Choosing among crystals of space group Pm by their formation energies

Problem: find a crystal among 11 crystals of space group Pm with a formation energy of -0.45 eV/atom, within 0.03 eV/atom. Method: calculate the formation energy with PBE in SIESTA, candidate by candidate. Each candidate's mean atomic mass is already available, as the table shows.

```
candidate      mean atomic mass (u)
Ti5Pd3Si8                      49.0
Ti3IrSi4                       56.0
Ti4CoNi3Si4                    44.9
Ba2Mg3ZrHfCo2                  81.7
AlGaIn2Sb2As2                  90.0
NiPd2PtGe4                     94.6
NbCrW2AsP                     103.1
Mn3ZnSe3S                      62.4
Ti2Ta3NbC6                     67.0
Co3PdSi2Ge2                    60.6
Zn3CdTe3S                      90.4
```

In crystals of space group Pm, as earlier results show, the formation energy is mostly higher where the mean atomic mass is higher. This points to which candidate to take.

For the first candidate, Ti2Ta3NbC6, the calculation gives -0.81 eV/atom. The result is below the target. We therefore turn to a crystal with a higher mean atomic mass, namely Zn3CdTe3S (90.4 u), and obtain -0.45 eV/atom. Its value matches the target of -0.45 eV/atom within the tolerance, and the search stops after two runs.